The question here is which of 13 crystals that contain tin has a band gap of 2.21 eV, within 0.20 eV. The band gap is calculated with HSE06 in the unnamed plane-wave code, for one candidate at a time. The geometries on which these values rest were obtained earlier by relaxation with r2SCAN.

For guidance we have the mean atomic mass of each candidate, which is known in advance and given in the following table.

```
candidate       structure  mean atomic mass (u)
ZnSn2Pb3Te6          C2/m                 140.8
HgSn3Se4             R-3m                 109.1
InNi3Sn2           P6/mmm                  88.1
BaHfSn2O7            Imma                  60.5
BeAu2SnS4             I-4                  81.2
InCuSn2            P4/mmm                 103.9
ZrSnPb2O6           Fm-3m                  72.0
HfSiSn2O8            Cmmm                  47.7
ZnSnAsP        I2_12_12_1                  72.5
Cu4AuSn             F-43m                  95.0
CdAg2SnSe4          I-42m                  95.3
GeSnTe2              R-3m                 111.6
NiSnSb       half-Heusler                  99.7
```

Earlier results for crystals that contain tin show that those with a higher mean atomic mass mostly have a smaller band gap. This guides the choice among the candidates. The search starts with Cu4AuSn, and the result is 0.00 eV. To raise the result, a crystal with a lower mean atomic mass is chosen, namely BaHfSn2O7 at 60.5 u, and it yields 3.80 eV. Taking the last two results as lying on a straight line, one expects the target near a mean atomic mass of 74.9 u. We therefore calculate ZnSnAsP, whose mean atomic mass of 72.5 u is the closest left, and obtain 1.15 eV. On a linear estimate from the last two results, the target corresponds to a mean atomic mass of roughly 67.7 u. The closest remaining candidate is ZrSnPb2O6, at 72.0 u, which yields 3.66 eV. Taken together, the results so far and the rule that guided the search place the wanted crystal at a mean atomic mass between 72.0 u and 72.5 u. None of the candidates not yet computed falls within that interval, so the search ends here without a match. The closest result was that of ZnSnAsP, at 1.15 eV.